On the pressure required for a given density in Al8Co3Ni2Cu3 (Pmm2)

Using VASP and PBEsol, a series of runs was performed on Al8Co3Ni2Cu3 (Pmm2) to locate the pressure at which its density equals 6.240 g/cm³ within 0.030 g/cm³. Only the following settings can be computed: 0, 5, 10 and 20 GPa.

The first run, at 20 GPa, gives 6.711 g/cm³. So far the value is too high. It is known that pressure raises the density. The search therefore continues with 10 GPa, and the result is 6.417 g/cm³. A straight line through the last two runs reaches the target at about 4.0 GPa. The nearest available setting, 5 GPa, gives 6.253 g/cm³. This meets the target: at 5 GPa the value is 6.253 g/cm³.